At which pressure does the change in volume per atom of Si4Ge2SnC3 (R3m) reach −5.5 %? A deviation of 0.2 % is allowed. The runs use LDA in VASP. The settings at which a calculation may be performed are restricted to 2, 4, 6 and 8 GPa.

A first calculation at 6 GPa gives −4.2 %. This is too high. One run does not show which way to go. So the second run is at 2 GPa. It gives −1.5 %.

The last two runs give a straight line. That line hits the target at roughly 7.9 GPa. So the next run is at 8 GPa. It yields −5.5 %. The target is −5.5 %, and this is within the tolerance. We stop here.